Using PBE in the unnamed code, the share of Ti replaced by Zr is varied until the volume per atom of HfTi3Si3Ge (Pm) lies within 0.10 Å³ of 15.78 Å³. The available settings were limited to 0, 33.3, 66.7 and 100 %.

At 66.7 %, the first run yields 17.26 Å³. Since the value is above the target and a single run gives no direction, a second run follows at 33.3 %, giving 16.58 Å³. The direction was right, the distance not. At 0 %, further on, the result is 15.84 Å³. Here the target of 15.78 Å³ is met within the tolerance, after three runs in total.